The task is to find the biaxial strain in the (11-20) plane at which the Fermi velocity of NbTe (NiAs type) reaches 3.827 ×10⁵ m/s, within 0.040 ×10⁵ m/s. Calculations with TPSS in VASP answer it. Relaxation of the structures was done first, with r2SCAN. Settings are fixed in advance. They are -1, 0, +1 and +2 %, and runs are possible at these only.

At +2 %, the first calculation gives 3.497 ×10⁵ m/s. Run one sat at the edge of the available settings. It came out too low. The remaining candidates all lie on one side. Next is +1 %. Its value is 3.813 ×10⁵ m/s. That is close enough to 3.827 ×10⁵ m/s. No further runs are needed.